Target: a work function of 4.279 eV for TaW2 (P-3m1), within 0.007 eV. Calculations with PBEsol in VASP search over thickness of a film with (10-10) faces. The geometries come from an earlier relaxation with PBE. Runs can be made at 3.9, 7.9, 11.8 and 15.8 Å and at no other settings.

A first calculation at 11.8 Å yields 4.299 eV. Too high so far. With a single run the direction is unknown, so 7.9 Å is tried next: 4.372 eV. The change moved the result away from the target. At 15.8 Å, on the opposite side, it is 4.276 eV. The result lies within tolerance, and the search is complete after three runs.